Finding the biaxial strain in the (0001) plane that gives CdPSe3 (R-3) a chosen density

The aim is to find the biaxial strain in the (0001) plane at which CdPSe3 (R-3) has a density of 5.26 g/cm³, within 0.01 g/cm³. The runs were made with r2SCAN+D3(BJ) in VASP. For this question the available settings are -2, -1, 0, +1 and +2 %. No other values can be computed.

The search starts at -1 %, with a result of 5.19 g/cm³. Here the value is too low, and stretching a crystal usually lowers its density. This points to -2 % as the next setting, which yields 5.26 g/cm³. The result lies within the tolerance, and the search stops here.